**Finding the biaxial strain in the (001) plane that gives YScGaN3 (Cm) a chosen density**

The question is which biaxial strain in the (001) plane brings the density of YScGaN3 (Cm) to 5.740 g/cm³, within 0.020 g/cm³. Runs with PBEsol in VASP are used to find it. The calculations are available only at the following settings: 0, +1.5, +3 and +4.5 %.

The search begins at +1.5 %, which gives 5.635 g/cm³.

The value obtained so far was too low. It is known that stretching a crystal usually lowers its density. The next run therefore used 0 %, on the side this points to. It gave 5.738 g/cm³.

The result meets the target of 5.740 g/cm³ within the tolerance. No further run is needed, and the search ends after two runs.